At what biaxial strain in the (001) plane does the band gap of WMoO6 (P4cc) equal 0.57 eV to within 0.01 eV? This is determined by LDA calculations in VASP. Before the calculations reported here, each structure was relaxed using PBEsol. Runs can be performed at -1, -0.5, 0, +0.5 and +1 %, and at no other setting.

The first run, at 0 %, gives 0.72 eV. Too high. With one point the direction is undetermined, so the next run is at +0.5 %: 0.67 eV.

A straight line through the two most recent runs puts the target at roughly +1.50 %. The next run uses +1 %, the closest possible setting, and yields 0.57 eV. With this result the target of 0.57 eV is reached within the tolerance, and the search stops.